At which biaxial strain in the (001) plane does the volume per atom of Li2FeCoP2 (P-4m2) reach 13.17 Å³, within 0.02 Å³? Calculations with PBE in GPAW answer this. Runs could be performed at -1, -0.5, 0, +0.5 and +1 % and at no other settings.

To begin with, a run at 0 % gives 13.26 Å³. The value so far was too high. Since stretching a crystal usually gives it more volume, the next run moved to -1 %, which gave 13.07 Å³. A straight line through the last two runs reaches the target at about -0.47 %. The nearest available setting is -0.5 %, which gives 13.16 Å³. That result is within the tolerance, and no further runs were needed.